From a set of 13 point defects in crystals that contain molybdenum, a crystal with a substitution energy of 2.0 eV is sought, with a tolerance of 0.1 eV. The substitution energy is computed for one candidate at a time using r2SCAN in VASP.

The change in volume per atom of each candidate is known from earlier calculations and is listed below.

```
candidate,crystal structure,defect,change in volume (%)
TiMoCN,P3m1,"In-doped, cell of 36 atoms",2.1
TaMoN,P4/nmm,"O-doped, cell of 24 atoms",0.3
ZrMo2,cubic Laves,"Ti-doped, cell of 24 atoms",-1.0
MoSi4C5,P3m1,"Ga-doped, cell of 40 atoms",0.9
TiMoC2,R-3m,"N-doped, cell of 28 atoms",-0.1
Mo3Si,Fm-3m,"In-doped, cell of 32 atoms",1.8
MoSn3S8,R-3m,"Sb-doped, cell of 24 atoms",0.7
PtIrMo6,Pm-3,"Au-doped, cell of 32 atoms",0.4
GaMo2C,P6_3/mmc,"W-doped, cell of 32 atoms",0.0
TiNb2MoSi8,C222,"In-doped, cell of 24 atoms",2.8
NbCuWMo,F-43m,"Co-doped, cell of 32 atoms",-0.2
Na2MoO4,spinel,"V-doped, cell of 28 atoms",-0.8
VMoN2,P-6m2,"Ta-doped, cell of 36 atoms",1.4
```

Among point defects in crystals that contain molybdenum, a larger change in volume per atom has mostly been found together with a higher substitution energy in earlier results, and the search is directed accordingly.

1. W-doped GaMo2C is taken as the first candidate. The calculated substitution energy is 0.4 eV.
2. Since the result falls short of the target, the next candidate should have a larger change in volume per atom. In-doped TiMoCN, at 2.1 %, is selected and yields 1.9 eV.

This crystal is therefore the one sought, and the search ends after two runs.